Problem: find a crystal among 8 crystals of two elements with a band gap of 6.189 eV, within 0.060 eV. Method: calculate the band gap with LDA in GPAW, candidate by candidate. Before these calculations, the structures had been relaxed with r2SCAN.

The following table gives the known mean atomic mass for each candidate.

```
candidate	structure	mean atomic mass (u)
Cu2O	Cmcm	47.70
InBi	zinc blende	161.90
CdS	P6_3mc	72.23
AlAs	zinc blende	50.95
Al2O3	R-3c	20.39
NbSi2	P6_222	49.69
InCu3	P6_3/mmc	76.36
Sn3N4	P31c	58.88
```

Earlier results for crystals of two elements show that those with a higher mean atomic mass mostly have a smaller band gap. This guides the choice.

For the first candidate, NbSi2, the calculation gives 0.000 eV.

The result is below the target. We therefore turn to a crystal with a lower mean atomic mass, namely Al2O3 (20.39 u), and obtain 6.191 eV.

Since this result lies within the tolerance, this crystal is the one sought.